# Matching a desired minimum direct gap across crystals of space group Pm

The aim is to identify one of 11 crystals of space group Pm with a minimum direct gap of 2.90 eV, accurate to 0.10 eV, and PBE+D3 calculations in SIESTA are carried out candidate by candidate. The table below gives the mean atomic mass of each candidate, which is known beforehand.

```
candidate,mean atomic mass (u)
Zn3HgS4,65.62
KNaH2O2,16.02
Al8Te3Se3S2,56.23
LaBrCl2,72.43
CsNaH2O2,31.65
Cd3HgSeS3,89.12
Ga3AlN4,36.52
Ga8Te3Se3S2,77.60
MgZnO2,30.42
BiSb3Te2Se4,114.53
RbNaH2O2,23.75
```

The choice of candidates was guided by earlier results for crystals of space group Pm, in which a higher mean atomic mass is mostly accompanied by a smaller minimum direct gap. The first calculation, for RbNaH2O2, returns 2.56 eV. Because the last value is too low, KNaH2O2 is chosen next for its lower mean atomic mass of 16.02 u, yielding 2.94 eV. This crystal is therefore the one that was sought, and the search ended there.